Target: a mean nearest-neighbour distance of 2.291 Å for InN (rock salt), within 0.003 Å, set by biaxial strain in the (001) plane. Runs use PBEsol in VASP 6.6.1. Runs can be performed at -2.25, -1.5, -0.75 and 0 % and at no other setting.

Starting at -2.25 % gives 2.273 Å. So far the value is too low, and stretching a crystal usually moves its atoms apart. This points to -0.75 %, which gives 2.308 Å. By a straight line through the last two results, the target lies at about -1.48 %. Run at the nearest setting, -1.5 %: 2.290 Å. The target 2.291 Å is met within the tolerance, which ends the search after three runs.